The question is at which pressure the minimum direct gap of In2Si2O7 (C2/m) reaches 3.29 eV, within 0.02 eV. I answered it with LDA calculations in GPAW. Before these calculations, the structures were relaxed with PBEsol. At the moment the only settings I can compute are 0, 3, 6 and 12 GPa.

I started at 0 GPa. That gives 2.81 eV. Since the first run already used a setting at the end of the range, there was nowhere to go but back. Its value had been too low. I moved to 3 GPa. That run gives 2.95 eV. A straight line through the last two runs reaches the target at about 10.3 GPa. The nearest available setting is 12 GPa, which gives 3.29 eV. That result meets the target within the tolerance. No further runs are needed.